Searching crystals that contain silicon for a chosen minimum direct gap

Among 10 crystals that contain silicon, we search for one with a minimum direct gap of 1.72 eV, within 0.20 eV, calculating each candidate in turn with r2SCAN in GPAW 26.7.0. The table below shows the formation energy of every candidate, taken from earlier calculations.

| candidate | structure | formation energy (eV/atom) |
|---|---|---|
| TiSi2O6 | C222 | -2.993 |
| Si3GeO8 | P-4m2 | -2.561 |
| ZnSiSbAs | I2_12_12_1 | -0.124 |
| Cd4SiSnO8 | P2/m | -1.668 |
| Si3SnO8 | P-4m2 | -2.486 |
| Zr2HfSiO8 | Pmmm | -3.303 |
| Si3SnO8 | P3 | -2.534 |
| Na2SiO3 | Cmc2_1 | -2.506 |
| RuSi | zinc blende | 0.246 |
| Zr3SiO8 | Immm | -3.365 |

The search draws on a trend in earlier results for crystals that contain silicon. Those with a higher formation energy mostly show a smaller minimum direct gap.

For Si3SnO8 (P-4m2), the first candidate, the calculation returns 4.38 eV. Since the value lies above the target, we choose RuSi for its higher formation energy, 0.246 eV/atom. Its result is 0.43 eV. Since the value lies below the target, we choose ZnSiSbAs for its lower formation energy, -0.124 eV/atom. Its result is 0.71 eV. A linear estimate places the target at a formation energy of about -1.459 eV/atom. The candidate nearest to that is Cd4SiSnO8, at -1.668 eV/atom, and it gives 1.33 eV. The search rule and the data collected over four runs agree on where to look: a formation energy between -2.486 eV/atom and -1.668 eV/atom. The list of untried candidates, however, holds nothing in that interval, and the search ends there. Of all the crystals tested, Cd4SiSnO8 comes closest, with 1.33 eV.